At which pressure does the lattice parameter c of TiMoSiC (R3m) reach 19.220 Å, within 0.007 Å? Calculations with PBEsol in GPAW answer this. Only the settings 0, 1.5, 3 and 6 GPa are available for the runs, so the answer has to be one of these.

A first run is made at 1.5 GPa, and it gives 19.185 Å.

The value so far is too low. Since pressure usually shortens the lattice parameters, the next setting to try is 0 GPa, which gives 19.220 Å.

No more runs are needed, since this result is within the tolerance of the target.